So for GaSb (zinc blende), we're looking for the strain along [001] under uniaxial stress where the volume per atom comes out at 27.421 Å³, within 0.009 Å³. The runs are PET-OMAD-S+D3(BJ), done in UPET. We can't pick any setting we like. We can run at -2.4, -1.6, -0.8 and 0 %, and only there.

We start at -2.4 %. That gives 27.302 Å³.

Our value is too low. Because stretching a crystal usually gives it more volume, the next step is -0.8 %. It gives 27.424 Å³. Close enough to 27.421 Å³. We can stop.